For TiB2 (P6/mmm), we search for the share of Ti replaced by Nb that yields a distance to the site's neighbours of 2.360 Å, allowing a deviation of 0.001 Å. Each trial is a calculation with PBEsol in the unnamed code. For this question we are restricted to runs at 0, 4.17, 6.25 and 12.5 %.

The search opens with a run at 12.5 %, and the result is 2.389 Å.

With the first setting at the end of the range giving a value that is too high, there is only one direction left in which to look. The search therefore continues with 4.17 %, which yields 2.386 Å.

The direction was correct but the step not large enough, so we continue to 0 %, which gives 2.360 Å.

This meets the target: at 0 % the result is 2.360 Å, reached after three runs in all.

For reference, every run discussed so far is collected in the following table, in the order in which it was carried out.

\begin{tabular}{lr}
\hline
share replaced (\%) & mean distance to neighbours (Å) \\
\hline
12.5 & 2.389 \\
4.17 & 2.386 \\
0 & 2.360 \\
\hline
\end{tabular}